Which of 12 crystals of space group P4_2/mnm has a formation energy of −1.85 eV/atom, within 0.10 eV/atom? Calculations in VASP 6.6.1 with PBE answer this, one candidate after another. The following table gives one known value per candidate, the mean atomic mass.

```
candidate  mean atomic mass (u)
MgSb2O6                      40
TiO2                         27
Cr2TeO6                      36
TiVAlNi2                     49
Ta6V4Au5                    152
HoFe4P2                      64
Ni4RuW10                    145
Al3Co                        35
CrO2                         28
TbCo4P2                      65
TmFe4As2                     77
Ta2VO6                       57
```

For crystals of space group P4_2/mnm, earlier results link mean atomic mass and formation energy. When the mean atomic mass is higher, the formation energy is mostly higher as well. This guides the search.

1. We start with Al3Co. The calculation gives −0.40 eV/atom.
2. The value is too high. We therefore choose a crystal with a lower mean atomic mass. That crystal is TiO2, with 27 u. It gives −3.04 eV/atom.
3. Drawing a straight line through the two latest results gives a mean atomic mass of about 31 u. The nearest candidate left is CrO2, with a mean atomic mass of 28 u. Its result is −1.92 eV/atom.

The value meets the target of −1.85 eV/atom. The search ends with this crystal.